Tuning the in-plane stress of In5SbAs2P2 (Imm2) by biaxial strain in the (001) plane

Calculations with PBE, run in VASP, were set up to find the biaxial strain in the (001) plane at which the in-plane stress of In5SbAs2P2 (Imm2) reached −1.1 GPa, give or take 0.2 GPa. Only a fixed set of settings was available for the simulations: -3, -1.5, +1.5 and +3 %.

At +1.5 %, the starting point, the result was 1.0 GPa. The value so far was too high. Since more stretching needs more tensile stress, the next run used −3 %, which gave −2.3 GPa. The last two runs, joined by a straight line, pointed to roughly −1.4 %. At −1.5 %, the closest setting on offer, the result was −1.1 GPa. The run at −1.5 % gave −1.1 GPa, close enough to −1.1 GPa, and the search ended after three runs.